Calculations with PBEsol in GPAW were used to determine at which biaxial strain in its plane the film height of WMo3Te7Se (single layer) came to 10.73 Å, within 0.01 Å. Runs could be performed only at 0, +0.5, +1 and +1.5 %.

Starting at +1.5 %, the first result was 10.55 Å. At the outermost setting the value was too low. This left the settings on one side only, and of these +0.5 % was taken next. It gave 10.65 Å. A linear estimate from the last two runs put the target at about -0.30 %, so the next run was made at the nearest available setting, 0 %. It gave 10.73 Å. At 0 % the result, 10.73 Å, met the target, so no further runs were needed beyond these three runs.

All runs described above are listed below in the order in which they were carried out.

| strain (%) | height (Å) |
|---|---|
| 1.5 | 10.55 |
| 0.5 | 10.65 |
| 0 | 10.73 |